# Tuning the uniaxial stress of La2SeO2 (P-3m1) through the strain along [0001] under uniaxial stress

To find the strain along [0001] under uniaxial stress at which La2SeO2 (P-3m1) has a uniaxial stress of 2.53 GPa, within 0.30 GPa, a series of PBEsol calculations was run in Quantum ESPRESSO. Only the settings -2, -1, +1 and +2 % were available for the runs.

The search begins at −2 %, with a result of −2.53 GPa.

At this point the result is too low. It is known that more stretching needs more tensile stress. This points the search toward +1 %, where the value is 1.26 GPa.

A linear estimate from the last two results places the target near +2.0 %, so the next run is at +2 %, the closest available setting. It yields 2.53 GPa.

The value is close enough to the target, and the search ends after three runs.